Runs with PBE in VASP 6.6.1 are used to find the biaxial strain in the (001) plane at which SiGeN2O (Cm) reaches a mean nearest-neighbour distance of 1.7119 Å. A deviation of up to 0.0005 Å is accepted. The runs are limited to -2.25, -1.5, -0.75 and 0 %.

First run: at 0 %, the value is 1.7209 Å.

So far the result is too high. Since stretching a crystal usually moves its atoms apart, the next run uses −0.75 %. The result is 1.7172 Å.

A linear estimate from the last two runs points to about −1.82 %. We run at −1.5 %, the closest setting available. The result is 1.7144 Å.

By a linear estimate, the target lies at about −2.17 %. The next run is at −2.25 %, the nearest available setting. It yields 1.7118 Å.

This is close enough to the target of 1.7119 Å. The search is complete.